Searching crystals that contain aluminium for a chosen maximum zone-centre phonon frequency without LO shift

Here the goal is a maximum zone-centre phonon frequency without LO shift of 340 cm⁻¹, to within 20 cm⁻¹, and the candidates are 13 crystals that contain aluminium. Using r2SCAN in the unnamed code, we calculate them one at a time.

Earlier calculations already give the mean nearest-neighbour distance of each candidate, as listed below.

```
candidate	structure	mean nearest-neighbour distance (Å)
ScAlO3	R-3c	1.9111
LuAlO3	R-3c	1.9435
AlGaInSb3	Cm	2.6876
AlIn2As3	Imm2	2.5181
AlIn2P3	Imm2	2.4303
AlCoCuRu	P4mm	2.4871
LiAlO2	P4_12_12	1.8011
AlAgSe2	P6_3/mmc	2.4923
AlInPt6	P4/mmm	2.7451
AlIn2Sb3	Imm2	2.7276
Al4C3	R-3m	1.9625
Al4AsP3	R3m	2.3805
AlCuPd2	I4/mmm	2.6192
```

Earlier results for crystals that contain aluminium offer a useful guide: those with a larger mean nearest-neighbour distance mostly have a lower maximum zone-centre phonon frequency without LO shift.

We start with AlInPt6, which comes out at 243 cm⁻¹.

The result is below the target, so we turn to a crystal with a smaller mean nearest-neighbour distance, namely AlCuPd2 (2.6192 Å), which gives 275 cm⁻¹.

The linear estimate from the last two results is a mean nearest-neighbour distance of about 2.3635 Å. That makes Al4AsP3, with 2.3805 Å, the nearest remaining match, and it gives 465 cm⁻¹.

A straight line through the last two results puts the target at a mean nearest-neighbour distance of about 2.5375 Å. Of the crystals left, AlIn2As3 comes closest, at 2.5181 Å, and it gives 342 cm⁻¹.

With this result, the search is over: this is the crystal we wanted, found after four runs.